At what volume per atom does the band gap of PbS (rock salt) reach 0.46 eV, to within 0.01 eV? Calculations with revPBE+D3(BJ) in the unnamed plane-wave code answer the question. Any answer has to come from a short list, since runs are available at 24.864, 25.382, 26.418 and 26.607 Å³ and nowhere in between.

We begin at 24.864 Å³, which yields 0.23 eV. The search began at an extreme setting, and the result came out too low. That leaves settings on one side only. Trying 25.382 Å³ next gives 0.32 eV. On a straight line through the last two points, the target falls at about 26.19 Å³. The closest setting we can use is 26.418 Å³, and it yields 0.47 eV. That lies within the tolerance, and no further runs are needed.